The question was at which biaxial strain in the (0001) plane the volume per atom of YNi5 (P6/mmm) comes to 13.283 Å³, within 0.030 Å³. We answered it with PBEsol calculations in VASP. Calculations are available only at 0, +1, +2 and +3 %.

The first run, at 0 %, gave 13.011 Å³. So far the result is too low. It is known that stretching a crystal usually gives it more volume. The search therefore moves to +1 %. There the value is 13.186 Å³. A straight line through the last two runs reaches the target at about +1.6 %. The nearest available setting is +2 %, which gave 13.357 Å³. The search ends without a suitable setting. The neighbouring settings +1 % and +2 % bracket the target of 13.283 Å³. Both results lie outside the tolerance. The nearer result is 13.357 Å³, obtained at +2 %. Linear interpolation places the target at about +1.6 %.